### Adjusting biaxial strain in the (100) plane to reach a target density for SnPb2Te2Se (Cm)

Using PBEsol in VASP, I search for the biaxial strain in the (100) plane that gives SnPb2Te2Se (Cm) a density of 7.920 g/cm³, with a tolerance of 0.008 g/cm³. The workflow only runs at a fixed set of settings, so I can choose among -2.25, -1.5, -0.75 and 0 % and no other values.

The run at 0 % comes first and gives 7.758 g/cm³.

So far the result has been too low. Stretching a crystal usually lowers its density, which is why I chose -1.5 % for the next run. The result was 7.861 g/cm³.

From the last two runs, a linear estimate gives roughly -2.36 %. I use -2.25 %, as close as the settings allow, and get 7.915 g/cm³.

With that, the target is met and no further runs are needed.

All runs described so far are summarized below, listed in the order they were made.

```
strain (%)  density (g/cm³)
0                     7.758
-1.5                  7.861
-2.25                 7.915
```